Search among sheets that contain tin for a given electron affinity

Task: among 11 sheets that contain tin, find one with an electron affinity of 6.102 eV ± 0.090 eV. Candidates are calculated one by one with LDA in VASP 6.6.1. Relaxation of the structures had been done with PBEsol in advance.

The band gap of each candidate, taken from earlier calculations, is listed below.

```
candidate,band gap (eV)
Hf2TiSnS8,0.430
SnPHSe3,1.343
GeSn2Se4S2,0.426
HfSn3Se6S2,0.194
ZrHf2SnS8,0.810
SnPHS3,2.017
Ge3Sn3Se8S4,0.255
Sn3Se4S2,0.769
Sn2TeSe,0.503
SnPHO3,3.971
ZrSnS4,0.146
```

The selection was guided by earlier results for sheets that contain tin, according to which those with a larger band gap mostly have a smaller electron affinity.

Starting with SnPHO3, an electron affinity of 2.310 eV is obtained.

Below target, hence a candidate with a smaller band gap: Sn3Se4S2 (band gap 0.769 eV) gives 5.472 eV.

This is too low, so a crystal with a smaller band gap is taken next: HfSn3Se6S2, with 0.194 eV. It gives 6.054 eV.

This matches the target within the tolerance, and the search ends with this crystal.